# Crystals that contain aluminium with a specified band gap

Problem: which of 11 crystals that contain aluminium has a band gap of 1.077 eV within 0.100 eV? The band gap is calculated one candidate at a time with HSE06@PBE in GPAW. Crystal structures were relaxed beforehand with PBEsol.

Known mean atomic mass of the candidates:

```
candidate            mean atomic mass (u)
Al5GaAsPN4 (P3)                        31
YAlIn2N4 (P3m1)                        50
AlGa5As3P3 (Pmm2)                      58
Al2GaAs3 (Cc)                          58
Al2GaInSbAs3 (Amm2)                    73
Al2Ga2As3P (Pm)                        56
Al3BN4 (P-43m)                         18
Al10Sb5As4P (P1)                       60
Al2Ga2GeO8 (Cm)                        30
Al5GaIn2As8 (I-4m2)                    65
AlTlAsP (Pmm2)                         84
```

Earlier results for crystals that contain aluminium show that those with a higher mean atomic mass mostly have a smaller band gap. This guides the choice of the next candidate. The first candidate is Al2Ga2GeO8, with a band gap of 4.861 eV. Too high. Next: AlTlAsP, with a higher mean atomic mass (84 u). Result: 0.751 eV. A linear estimate gives about 80 u for the mean atomic mass required. Among the candidates not yet calculated, Al2GaInSbAs3 is closest at 73 u. Its result is 1.125 eV. With this result the crystal matches the target of 1.077 eV within the tolerance, and the search stops.